The task is to bring the Grüneisen parameter of GaCuO2 (R-3m) to 0.92, within 0.03, by changing the share of Ga replaced by In. Each run is a PBEsol calculation in VASP. The available settings are 0, 33.3, 66.7 and 100 %. Runs at any other setting are not possible.

Our first calculation is at 0 %. It yields 1.07. The first run already sat at an end of the range and came out too high. So the search can only move in one direction. We try 66.7 % next. It gives 0.75. The linear estimate from the last two runs is about 31 %. The closest setting we can use is 33.3 %. There the result is 0.92. This is close enough to 0.92. The search ends after three runs.